Value of the strain along [001] under uniaxial stress for a chosen isotopically pure lattice thermal conductivity at 300 K in Al2GaP3 (I-4m2)

At which strain along [001] under uniaxial stress does the isotopically pure lattice thermal conductivity at 300 K of Al2GaP3 (I-4m2) reach 41.86 W/(m K), within 0.07 W/(m K)? PET-OMat-S calculations in UPET 0.3.1 answer this. Calculations are available only at the following settings: -0.8, 0, +0.8 and +1.6 %.

The first run, at 0 %, gives 41.62 W/(m K). Since the value is too low and its trend unknown, a second run is made at +0.8 %. It yields 41.17 W/(m K). Drawing a straight line through the last two results puts the target near -0.43 %. At -0.8 %, the nearest setting, the value is 41.87 W/(m K). The target of 41.86 W/(m K) is thus met within the tolerance, and the search stops here.